Searching crystals of space group P-4m2 that contain selenium for a target band gap

The question is which of 12 crystals of space group P-4m2 that contain selenium reaches a band gap of 1.29 eV, within 0.09 eV. I compute the candidates one by one with HSE06@PBE in GPAW. The geometries used here had been relaxed with PBE in advance. The mean atomic mass of each candidate is already known and is listed below.

| candidate | mean atomic mass (u) |
|---|---|
| Zr3HfSe8 | 90.3 |
| Zn2SeS | 60.4 |
| Mg2SeS | 39.9 |
| Zn2TeSe | 84.3 |
| Be2TeSe | 56.1 |
| Be2SeS | 32.3 |
| ZrHf3Se8 | 104.9 |
| Zn3CdTe2Se2 | 90.2 |
| MgZnSe2 | 61.9 |
| ZrHfSe4 | 97.6 |
| Mg2TeSe | 63.8 |
| ZnCdSe2 | 83.9 |

Among crystals of space group P-4m2 that contain selenium, those with a higher mean atomic mass have mostly shown a smaller band gap in earlier results. I relied on this when selecting candidates. Starting with Zn2SeS, I obtain a band gap of 2.53 eV. To bring the value down, I pick Zr3HfSe8, with a higher mean atomic mass (90.3 u), and get 1.28 eV. This crystal meets the target of 1.29 eV, which ends the search.